# Transverse strain of PdPtGe2 (P2_1/m) as a function of strain along [010] under uniaxial stress

Which strain along [010] under uniaxial stress gives PdPtGe2 (P2_1/m) a transverse strain of 0.7 %, within 0.1 %? This is found by calculation, with PET-OMat-S in UPET 0.3.1. Calculations are limited to -3, -1.5, +1.5 and +3 %.

The search begins at +3 %, which gives −1.1 %. The value so far is too low. Since a crystal that is stretched in one direction usually shrinks across it, the next setting is +1.5 %, on the side this points to. It gives −0.5 %. The last two runs, joined by a straight line, point to about −1.5 %. The run is made at −1.5 %, the nearest setting, and gives 0.6 %. That is within the tolerance, so the search ends here.